Calculations with PBEsol in VASP 6.6.1 were used to find the biaxial strain in the (0001) plane that brings the density of MgFeO2 (R-3m) to 5.004 g/cm³ within 0.010 g/cm³. The computed settings are restricted to -1.6, -0.8, 0, +0.8 and +1.6 %.

At +1.6 %, the first calculation yields 4.856 g/cm³. It is known that stretching a crystal usually lowers its density. As the value so far is too low, the next run used 0 % and yielded 4.951 g/cm³. A straight line through the last two runs reaches the target at about -0.89 %. The nearest available setting is -0.8 %, which gives 5.000 g/cm³. This meets the target within the tolerance, so the search terminates.